**Finding the thickness of a film with (11-20) faces at which ZnBeO2 (P3m1) reaches a target minimum direct gap**

The question here is at which thickness of a film with (11-20) faces the minimum direct gap of ZnBeO2 (P3m1) reaches 2.66 eV, within 0.01 eV. Calculations with PBE in VASP are used to answer it. Within this work, runs are possible at 4.5, 5.9, 7.4 and 8.9 Å and at no other settings.

First, 7.4 Å is tried, giving 2.44 eV. This is too low, and a single run does not show which way to go, so a second run is made at 5.9 Å. It gives 2.54 eV. The direction was right but the step too small, so the run continues further at 4.5 Å, which yields 2.66 eV. With this value inside the tolerance, the search is complete after three runs.